Using VASP at the PBEsol level, I search for the strain along [001] under uniaxial stress that brings the effective hole mass of ZnCdC4S4N4 (I-4) to 3.8 mₑ, with a tolerance of 0.1 mₑ. Only the settings -1.2, 0, +1.2 and +2.4 % could be computed, so the answer has to be chosen from among them.

At 0 %, the first calculation yields 4.0 mₑ. The value lies above the target. With only one point I cannot tell the direction, so I try −1.2 % next and obtain 3.8 mₑ. This matches the target of 3.8 mₑ within the tolerance, so I stopped the search after two runs.